Data for BiTeCl (P6_3mc): minimum direct gap against biaxial strain in the (0001) plane

Sought: the biaxial strain in the (0001) plane that gives BiTeCl (P6_3mc) a minimum direct gap of 1.130 eV, within 0.020 eV. All runs were made with LDA in FLEUR MaX-R8.1. Relaxation of the crystal structures had been carried out with PBE+D3(BJ) in advance. No settings other than -1, 0, +1 and +2 % were considered in the calculations.

A first run is made at +1 %. It gives 1.005 eV. This is too low, and the direction cannot be told from one run, so a second run is made at 0 %, giving 1.081 eV. A linear estimate through the last two results gives about -0.6 %. The closest available setting, -1 %, is used next and yields 1.163 eV. Between the neighbouring settings -1 % and 0 % the result passes through the target 1.130 eV, but neither setting gives a value within the tolerance. A straight line through the two results meets the target at about -0.6 %. The closer setting is -1 %, with 1.163 eV.